For HfO2 (Pca2_1), the aim is to find the share of Hf replaced by Y at which the distance to the site's neighbours becomes 2.303 Å, within 0.004 Å. This was done with MACE-MPA-0, using MACE. I should say that runs are possible at 0, 6.25, 12.5 and 25 % and at nothing in between.

The first setting tried was 0 %, and it gave 2.155 Å. The first run was at one end of the available settings, and its result came out too low. That leaves only the settings on one side, so the next run used 12.5 %, which gives 2.313 Å. Since the target falls between the results at 0 % and 12.5 %, I tried 6.25 %, which lies between them. The result was 2.294 Å. The search ends without a setting that meets the tolerance. The target of 2.303 Å falls between the results for 6.25 % and 12.5 %, which are neighbours among the available settings, yet neither is close enough. The nearer one is 6.25 %, with 2.294 Å, and a straight line between the two results reaches the target at about 9.2 %.